The question here is the pressure at which ZrHfO4 (P-4m2) attains a lattice parameter a of 3.536 Å, within 0.003 Å, and it is answered by calculations with PBEsol in VASP. Runs could be performed at 0, 4, 8, 12 and 16 GPa and at no other settings.

The search begins at 0 GPa, which gives 3.569 Å. The value so far was too high. Since pressure usually shortens the lattice parameters, the next run moved to 8 GPa, which gave 3.534 Å.

Since this is within the tolerance of the target value, the search was complete after two runs. Between the runs, interpolation gives about 7.54 GPa as the point where 3.536 Å is reached exactly.